Search over share of Te replaced by Se for a prescribed density of states near the Fermi level of Sb2AsTe2 (C2/m)

At which share of Te replaced by Se does the density of states near the Fermi level of Sb2AsTe2 (C2/m) come to 0.120 states/eV per atom within 0.008 states/eV per atom? This was determined from a series of vdW-DF2 calculations performed with VASP 6.6.1. Prior to these calculations, the geometries were optimised with r2SCAN+D3(BJ). Runs are available at 0, 25, 50, 75 and 100 % and at no other settings.

A calculation at 100 % gives a value of 0.076 states/eV per atom.
An undershoot at the very first run, which used the outermost setting, leaves a single direction open. Moving one step in that direction, to 75 %, gives 0.119 states/eV per atom.
With the target of 0.120 states/eV per atom now matched within the tolerance, the search ends after two runs.